To find the biaxial strain in the (001) plane at which HfTiN2 (Pmmn) attains a strain normal to the plane of 1.0 %, within 0.1 %, we performed a series of PBE calculations with CP2K. Since runs are possible only at -1.5, -0.75, +0.75 and +1.5 %, the answer is restricted to these values.

An initial calculation at −0.75 % yields 0.5 %. It is known that a crystal that is stretched in a plane usually gets thinner across it. As the current result was too low, this pointed to −1.5 % as the next setting, and the run there gave 1.0 %. This is close enough to the target of 1.0 % to fall within the tolerance, which ended the search.